### Solving for biaxial strain in the (010) plane: the volume per atom of NbSb2 (C2/m)

For NbSb2 (C2/m), we search for the biaxial strain in the (010) plane at which the volume per atom equals 22.5 Å³ within 0.1 Å³. All runs use r2SCAN in VASP. Runs are possible at -3.6, -2.4, -1.2 and 0 %, and at no other setting.

The search begins at 0 %, which gives 22.9 Å³. We know that stretching a crystal usually gives it more volume. With the current value too high, this points to -2.4 %, which yields 22.2 Å³.

The last two runs, joined by a straight line, reach the target near -1.4 %. The run at -1.2 %, the nearest setting, returns 22.5 Å³. We accept this result, since it falls within the tolerance around the target 22.5 Å³. The search ends after three runs.

Here are all the runs from the steps above, listed in the order in which they run.

| strain (%) | volume per atom (Å³) |
|---|---|
| 0 | 22.9 |
| -2.4 | 22.2 |
| -1.2 | 22.5 |